The volume per atom of ZnCdO2 (P3m1) is to be brought to 14.79 Å³, with a tolerance of 0.01 Å³, by varying the biaxial strain in the (0001) plane. All values are obtained from PBE calculations in VASP 6.6.1. Calculations can be carried out at the following settings only: 0, +0.5, +1 and +1.5 %.

A first run is made at 0 %, and a value of 14.63 Å³ is obtained.

It is known that stretching a crystal usually gives it more volume. With the current value too low, the setting is therefore moved to +0.5 %, and 14.71 Å³ is obtained.

The linear estimate from the last two runs is about +1.00 %. Since +1 % is the nearest available setting, it is chosen, and it gives 14.79 Å³.

Since this lies within the tolerance, no further run is needed.